The band gap of crystals of space group P6_222 and a search for a target value

Using GPAW 26.7.0 with r2SCAN, the band gap is calculated for one candidate at a time, to find which of 9 crystals of space group P6_222 has a value of 0.581 eV, within 0.100 eV. For the relaxation of the crystal structures, PBE was used, a different method from the one behind these values. Before the search starts, the mean atomic mass of each candidate is known. The values are given below.

```
candidate,mean atomic mass (u)
GeO2,34.9
MoSi2,50.7
LaPt2B,135.0
TaSi2,79.0
NbGe2,79.4
NbSi2,49.7
SiO2,20.0
CrSi2,36.1
SnO2,50.2
```

For crystals of space group P6_222, previous calculations suggest that a higher mean atomic mass usually goes together with a smaller value of the band gap. The search made use of this trend.

For the first candidate, MoSi2, the calculated band gap is 0.163 eV.

The value is too low. The next choice is therefore NbSi2, which has a lower mean atomic mass of 49.7 u, and its result is 0.000 eV.

With NbSi2, the value moved away from the target instead of closer, which shows that the mean atomic mass does not decide everything. The search therefore continues. Since the result is below the target, a crystal with a lower mean atomic mass is chosen next. This is CrSi2, whose mean atomic mass is 36.1 u, and it gives 0.560 eV.

This result is close enough to the target of 0.581 eV, so the search ends with this crystal after three runs.